The shear strain between [110] and [001] giving a mean nearest-neighbour distance of 2.3305 Å ± 0.0020 Å for NiSi2 (fluorite) is sought. Runs are made with optB88-vdW in VASP. No settings other than 0, +2.25, +4.5 and +6.75 % can be run.

A first run at 0 % gives 2.3665 Å.

+4.5 % was chosen next, because the first run, made at one end of the range, had given a value that was too high and left settings on only one side. It gave 2.3429 Å.

The last two runs, joined by a straight line, put the target near +6.9 %. At +6.75 %, the nearest available setting, 2.3306 Å is obtained.

This falls within the tolerance, so no further settings were tried.